At which pressure does the density of ZnPb3S4 (R-3m) reach 7.48 g/cm³, within 0.01 g/cm³? Calculations with PBEsol in VASP 6.6.1 are used to find it. Only the settings 0, 0.5, 1 and 2 GPa are available for runs.

Run 1, at 0 GPa: 7.37 g/cm³. Value too low. The correction follows from the fact that pressure raises the density, so 0.5 GPa is run next and gives 7.42 g/cm³. From the last two runs, a linear estimate gives roughly 1.10 GPa. The closest setting that can be used is 1 GPa. It yields 7.48 g/cm³. This matches the target within tolerance. Three runs in total.